This section determines the biaxial strain in the (11-20) plane at which the density of VSbSe4 (P-6m2) reaches 5.984 g/cm³, within 0.010 g/cm³. The answer is obtained from PBE+D3(BJ) calculations in GPAW 26.7.0. The available runs are restricted to the settings 0, +1, +2 and +3 %.

At 0 %, the first run yields 6.073 g/cm³. The last value was too high. Because stretching a crystal usually lowers its density, the search continued at +2 %, where the value is 5.888 g/cm³. A linear estimate from the last two runs places the target near +1.0 %. The closest setting available, +1 %, yields 5.979 g/cm³. The result agrees with the target of 5.984 g/cm³ within the tolerance, so no further run is needed.